We have 15 crystals that contain iodine and want one with a maximum zone-centre phonon frequency without LO shift of 231.69 cm⁻¹, allowing 6.00 cm⁻¹. Calculations with PET-OMat-S in UPET are made for one candidate at a time. We start from values of bulk modulus that were already calculated for every candidate:

```
candidate  structure  bulk modulus (GPa)
Cs2LuAuI6     P4/mmm               10.98
Hf2Sn2PI        P4mm               87.19
MgCuPI        P4/mmm               61.89
FeBiI         Pmn2_1               65.56
CrCuAsI          R3m               50.93
Na5I2Cl3        C2/m               17.85
SrCaAsI         Pmm2               19.39
Pd2Sb2PI        P2_1               78.15
Mn2PI          P-6m2               19.09
La2Co2I        P-6m2               50.79
Ba2SbI          P3m1               17.64
K4SrSe2I2     P4/mmm               11.25
Ni8PI            P-4              143.82
NaLaSbI       P4/mmm               35.16
Na3CrI6        P-31c               12.31
```

We let earlier results for crystals that contain iodine guide the choice. In those, a higher bulk modulus mostly came with a higher maximum zone-centre phonon frequency without LO shift. The first candidate is NaLaSbI, and its maximum zone-centre phonon frequency without LO shift comes out as 118.72 cm⁻¹. This is too low, so we turn to a crystal with a higher bulk modulus: Hf2Sn2PI, whose bulk modulus is 87.19 GPa. It gives 233.89 cm⁻¹. This is the crystal we were looking for, and the search ends here after two runs.